# Finding the share of Si replaced by Ti that gives SiO2 (P3_121) a target lattice parameter a

Calculations with PBEsol in VASP 6.6.1 are used to find out at which share of Si replaced by Ti the lattice parameter a of SiO2 (P3_121) equals 5.711 Å, to within 0.040 Å. No run can be made at settings other than 0, 33.3, 66.7 and 100 %.

The first run, at 66.7 %, gives 5.533 Å. The result lies below the target. With only one run, the direction is not yet known, so the next run is placed at 33.3 %. It gives 5.317 Å.

A straight line through the last two runs reaches the target at about 94 %. The nearest available setting is 100 %, which gives 5.712 Å. This result is within the tolerance, so the search ends here.